Which of 10 crystals with the Heusler structure that contain gold has a Fermi velocity of 10.7 ×10⁵ m/s, within 0.2 ×10⁵ m/s? The Fermi velocity is calculated with LDA in VASP, one candidate at a time. For guidance, the known mean atomic mass of each candidate appears in the following table.

| candidate | mean atomic mass (u) |
|---|---|
| AuHgPd2 | 152.60 |
| Al2AuPd | 89.34 |
| LiAlAu2 | 106.97 |
| InAuPd2 | 131.16 |
| Li2AuBi | 104.96 |
| LiGa2Au | 85.84 |
| Ag2AuSn | 132.85 |
| Au2PdSn | 154.77 |
| Li2AuPd | 79.32 |
| CuAu2Sn | 144.05 |

Earlier results for crystals with the Heusler structure that contain gold show that those with a higher mean atomic mass mostly have a lower Fermi velocity. This guides the choice. Starting with Li2AuPd gives 11.0 ×10⁵ m/s. Too high. Turning to a higher mean atomic mass, the next candidate is LiGa2Au (85.84 u), which gives 10.6 ×10⁵ m/s. This crystal is the one sought, matching 10.7 ×10⁵ m/s. The search ends after two runs.